Among 13 crystals that contain silicon, which one has a refractive index of 2.297, within 0.050? We calculate the refractive index one candidate at a time with PBEsol in the unnamed plane-wave code. From earlier calculations we already know the minimum direct gap of each candidate, which is listed here:

```
candidate   structure  minimum direct gap (eV)
Si3SnO8          C2/m                    3.355
SiGe2SnO8        Immm                    1.956
Si4SnC5           I-4                    2.061
SnSiO4            I-4                    3.536
MgCdSi2P4         I-4                    1.326
Cs2SiF6         Fm-3m                    7.201
ThSiO4       I4_1/amd                    5.074
Si3GeO8          C2/m                    3.863
La2SiGeO7          Cm                    4.338
Si3N4           Fd-3m                    3.325
Mg3ZnSi2O8       R-3m                    3.655
Cd2SiGeN4         I-4                    1.626
SiO2           P6_222                    5.733
```

Earlier results for crystals that contain silicon show that a larger minimum direct gap mostly goes with a lower refractive index, and we use that to pick the next candidate. We start with Cd2SiGeN4, and its refractive index comes out as 2.501. The result is too high, so a crystal with a larger minimum direct gap comes next: Si4SnC5, with a minimum direct gap of 2.061 eV. It gives 2.793. The rule of thumb let us down with Si4SnC5, whose result moved away from the target. The minimum direct gap is only part of the picture, and we continue. We're above the target, so we pick Mg3ZnSi2O8, whose minimum direct gap of 3.655 eV is larger. That gives 1.829. Drawing a straight line through the last two points, the target should sit near a minimum direct gap of 2.881 eV. The closest remaining candidate is Si3N4, at 3.325 eV, which gives 2.305. That settles it: this crystal is the one we were looking for.